**Using the pressure to reach a target band gap for KTi2BiO6 (P4/mmm)**

Suppose we need the band gap of KTi2BiO6 (P4/mmm) to be 1.903 eV, to within 0.006 eV. At which pressure does that happen? Calculations with PBEsol in ABINIT 10.8.3 can tell us. You cannot pick any value you like here. Runs are possible at 0, 2.5, 5 and 10 GPa, and at no other settings.

The first calculation, at 0 GPa, gives 1.875 eV.
At this point the search has one direction open: the first run used an end setting and its value was too low. So 2.5 GPa is next, and it gives 1.905 eV.
Since this lies within the tolerance, no further runs are needed.
If we interpolate between the runs, the setting for exactly 1.903 eV comes out at about 2.33 GPa.